Target: a change in volume per atom of 1.145 %, within 0.200 %. Candidates: 14 point defects in crystals that contain molybdenum. Method: r2SCAN+D3(BJ) in the unnamed plane-wave code, one candidate per run.

The table lists the distance to the site's neighbours of every candidate, taken from earlier calculations.

```
candidate    crystal structure                      defect  mean distance to neighbours (Å)
Mo3Ge                    Pm-3n                     16.7% W                           2.8561
Nb2WMoS8                  Pmm2  Sb-doped, cell of 48 atoms                           2.5605
MoTeSe                   P-6m2  Bi-doped, cell of 24 atoms                           2.8627
WMo2SnTe8                   Pm  As-doped, cell of 24 atoms                           2.5699
Ga2Mo2C               P6_3/mmc                       25% V                           2.0161
NbW2MoS8                  Pmm2  Br-doped, cell of 48 atoms                           2.5937
WMo3Se3S5                   Pm  Fe-doped, cell of 24 atoms                           2.3768
WMoS4                       Cm  As-doped, cell of 36 atoms                           2.5335
Mo3TeSeS4                   Cm   I-doped, cell of 45 atoms                           2.7232
NbWMo2S8                 P-6m2  In-doped, cell of 48 atoms                           2.5405
TaWMoS6                   P3m1  Te-doped, cell of 36 atoms                           2.7052
Mo                         bcc  Zr-doped, cell of 32 atoms                           2.7792
TiMo3Te2Se6               Imm2  As-doped, cell of 24 atoms                           2.5090
AlMoB                     Cmcm                       25% W                           2.3447
```

The choice of the next candidate follows a trend from earlier results for point defects in crystals that contain molybdenum: where the distance to the site's neighbours is larger, the change in volume per atom is mostly larger as well.

The first candidate is As-doped WMoS4. Its change in volume per atom comes out as −0.433 %. Since the value is below the target, the search moves to a larger distance to the site's neighbours. Zr-doped Mo, at 2.7792 Å, yields 1.015 %. With this result inside the tolerance, the crystal is identified and the search is complete after two runs.